The aim is to find the biaxial strain in the (001) plane at which MgSe (zinc blende) has a volume per atom of 25.623 Å³, to within 0.040 Å³. The runs use LDA in the unnamed code. The available settings are -3, -1.5, 0, +1.5 and +3 %, and no others.

The search begins at −1.5 %, with a result of 25.078 Å³. So far the result is too low. We know that stretching a crystal usually gives it more volume. That points to +1.5 %, which gives 25.495 Å³. Drawing a straight line through the last two results gives roughly +2.4 %. The nearest setting we can use is +3 %, and it gives 25.608 Å³. This meets the target, and we stop.